# Tuning the minimum direct gap of Te8Se (C2) by thickness of a film with (100) faces

For Te8Se (C2), the minimum direct gap should reach 0.59 eV, give or take 0.03 eV. The setting varied is the thickness of a film with (100) faces, and each run uses PBEsol in VASP. Runs are available only at the following settings: 3.7, 7.4, 11.1 and 14.8 Å.

The first run, at 3.7 Å, gives 1.26 eV.

A first run at the edge of the range gave too high a value. There is nothing further out to try, so the search moves inward to 11.1 Å, which yields 0.58 eV. That falls within the tolerance, which completes the search in two runs.